I search for the pressure that brings the density of CaCN2 (R-3m) to 2.25 g/cm³ ± 0.01 g/cm³, calculating with PBE in CP2K. The settings I can compute are limited to 0, 2, 4, 6 and 8 GPa.

I start at 0 GPa and obtain 2.22 g/cm³.

Result so far: too low. It is known that pressure raises the density, which points to 4 GPa. That run gives 2.35 g/cm³.

With the target between the values at 0 GPa and 4 GPa, I choose 2 GPa next. The result is 2.29 g/cm³.

I stop here without a hit. The target, 2.25 g/cm³, falls between the results for the adjacent settings 0 GPa and 2 GPa, and neither result is close enough. I record 0 GPa as the closest, with 2.22 g/cm³, and a linear estimate of about 0.9 GPa for the point where 2.25 g/cm³ would be reached.

Below are the runs described above, listed from first to last.

| pressure (GPa) | density (g/cm³) |
|---|---|
| 0 | 2.22 |
| 4 | 2.35 |
| 2 | 2.29 |